At which biaxial strain in the (001) plane does PtRu (P4/mmm) have a density of 17.69 g/cm³, to within 0.03 g/cm³? Calculations with PBEsol in VASP 6.6.1 are used to answer this. The available settings are -1.6, -0.8, 0, +0.8 and +1.6 %, and runs at settings in between are not possible.

The search begins at 0 %, which gives 17.42 g/cm³. Our value at this stage is too low, and stretching a crystal usually lowers its density. The next setting is therefore -1.6 %, with a result of 17.69 g/cm³. Being within the tolerance, this result concludes the search.